The aim was to find the pressure at which the lattice parameter c of KNO3 (R3m) reached 6.8290 Å within 0.1000 Å. This was determined from PBEsol calculations in VASP. The grid of settings comprised 0, 4, 8 and 16 GPa only.

The initial setting was 8 GPa, giving 7.2558 Å.

The run so far had given a value that was too high. The next setting, 16 GPa, was taken on the side indicated because pressure usually shortens the lattice parameters. It yielded 6.8720 Å.

This lay close enough to the target of 6.8290 Å, and the search stopped after two runs.